Problem: at which share of O replaced by S does the volume per atom of NaO (P-62m) reach 22.1 Å³, within 0.5 Å³? We answer this with r2SCAN calculations in the unnamed code. Calculations are available only at the following settings: 0, 16.7, 66.7, 83.3 and 100 %.

We begin at 16.7 % and obtain 13.8 Å³. So far the value is below the target. A second point at 0 % gives 12.1 Å³. Drawing a straight line through the last two points gives an estimate of about 98 %. We run the nearest setting, 100 %, and get 22.3 Å³. We have reached the target of 22.1 Å³ within the tolerance, so we stop.